Sought: the biaxial strain in the (001) plane at which the band gap of AlSb (zinc blende) reaches 0.847 eV, within 0.020 eV. This is answered by calculations with PBE in CP2K 2026.2. No settings other than 0, +1, +2 and +3 % are available for runs.

At 0 %, the first result is 1.218 eV. An extreme setting was used first and produced a result above the target. Only one side of the range is left to search. +1 % gave 1.123 eV. Progress was made in the right direction, but more is needed. A run at +2 % gives 0.993 eV. A straight line through the two latest results meets the target at about +3.1 %. The setting +3 % is taken as nearest and gives 0.861 eV. This result lies within the tolerance, so no further runs are needed. Total: four runs.